This section looks for a formation energy of −0.817 eV/atom among 13 crystals that contain scandium, with a tolerance of 0.050 eV/atom. Calculations use PBE in VASP 6.6.1 and are done one by one.

The candidates and their known mean atomic mass are listed here.

| candidate | mean atomic mass (u) |
|---|---|
| ScZr3GaIn (P3m1) | 84 |
| Y6ScInN8 (P2/m) | 50 |
| Sc2AlGaP4 (P4/mmm) | 39 |
| ScFePd (Imma) | 69 |
| ScAlInN3 (P-3m1) | 38 |
| Y2ScAsN4 (Pmm2) | 44 |
| NaScAg2As2 (P-62m) | 72 |
| ScAlBr4Cl2 (P-1) | 58 |
| Sc2Al3BN6 (P3m1) | 22 |
| Sc5VN6 (P-3m1) | 30 |
| Sc3CoSi2Ge (Pnma) | 46 |
| ScAl2InN4 (R3m) | 34 |
| NaScFe2O4 (P4/mmm) | 30 |

Earlier data on crystals that contain scandium show a trend. A higher mean atomic mass mostly comes with a higher formation energy.

First candidate: Sc2AlGaP4. Result: −0.751 eV/atom. This is too high. A crystal with a lower mean atomic mass is next: ScAlInN3, with 38 u. It gives −0.844 eV/atom. That is within the tolerance, so this crystal is the one sought. The search took two runs.